### Screening boron-doped crystals for a target maximum gap near the Fermi level

Sought among 13 boron-doped crystals: a maximum gap near the Fermi level of 0.57 eV, within 0.10 eV. Candidates are calculated one at a time with PBEsol in the unnamed code. Known distances to the site's neighbours of the candidates, taken from earlier calculations, are listed below.

| candidate | crystal structure | defect | mean distance to neighbours (Å) |
|---|---|---|---|
| ZnCdSeS | R3m | B-doped, cell of 32 atoms | 1.953 |
| AgCSN | C2/c | B-doped, cell of 32 atoms | 1.273 |
| SrSiO3 | C2/c | B-doped, cell of 30 atoms | 1.469 |
| ZnGeN2 | Pna2_1 | B-doped, cell of 32 atoms | 1.617 |
| SiGe3O8 | C2 | B-doped, cell of 48 atoms | 1.465 |
| HfSiO4 | P2_1 | B-doped, cell of 24 atoms | 1.460 |
| Si3SnC4 | P3m1 | B-doped, −1.5% biaxial strain in the (0001) plane, cell of 32 atoms | 1.943 |
| ZnSiO3 | R-3 | B-doped, cell of 40 atoms | 2.044 |
| SiC | P6_3mc | B-doped, cell of 32 atoms | 1.945 |
| SrSO3 | P2_1/m | B-doped, cell of 30 atoms | 1.371 |
| CdCN2 | R-3m | B-doped, cell of 64 atoms | 1.343 |
| MgCu2SiS4 | Pmn2_1 | B-doped, cell of 32 atoms | 1.939 |
| CO2 | P3_121 | B-doped, cell of 54 atoms | 1.456 |

In earlier results for boron-doped crystals, distances to the site's neighbours and maximum gaps near the Fermi level mostly move in opposite directions: a larger distance to the site's neighbours usually means a smaller maximum gap near the Fermi level. This guides the choice.

The first candidate, B-doped SrSO3, gives 4.56 eV. Above the target, so a larger distance to the site's neighbours is tried next. B-doped ZnCdSeS, at 1.953 Å, gives 0.58 eV. Match found after two runs: this crystal meets 0.57 eV within tolerance.